# Screening films that contain antimony for a target work function

Using the unnamed code and PBEsol, the work function of 12 films that contain antimony is calculated candidate by candidate until one reaches 3.09 eV within 0.06 eV.

Here are the candidates together with their mean nearest-neighbour distance, taken from earlier calculations.

| candidate | crystal structure | film | mean nearest-neighbour distance (Å) |
|---|---|---|---|
| Cu7Sb2(110) | – | 11 Å, Sb at the surface | 2.5163 |
| GaInNi2Pd2Sb2(100) | – | 7 Å, Ga at the surface | 2.4840 |
| NiSbS(001) | P2_13 | 11.7 Å | 2.3520 |
| InNiPdSb(100) | Pmn2_1 | 5.5 Å | 2.5297 |
| Hf5Sn6Sb4(0001) | – | 13 Å, Sb at the surface | 2.9358 |
| ThSb(001) | rock salt | 18.9 Å | 3.1048 |
| InBiSbAs(11-20) | R3m | 8.2 Å | 2.7704 |
| MnSb(11-20) | NiAs type | 8.0 Å | 2.6507 |
| Cu3SbTe4(100) | I-42m | 9.0 Å | 2.5361 |
| LaScSb(100) | I4/mmm | 4.5 Å | 3.0228 |
| Al4SbAsP2(11-20) | R3m | 6.0 Å | 2.3971 |
| YScSb(100) | P4/nmm | 4.3 Å | 2.9862 |

Since earlier results for films that contain antimony show that a larger mean nearest-neighbour distance mostly comes with a smaller work function, the mean nearest-neighbour distance serves as a guide.

The first candidate is NiSbS(001), whose work function comes out as 4.70 eV.

To bring the value down, LaScSb(100) is calculated (mean nearest-neighbour distance 3.0228 Å, larger): 3.11 eV.

With this crystal the search ends after two runs.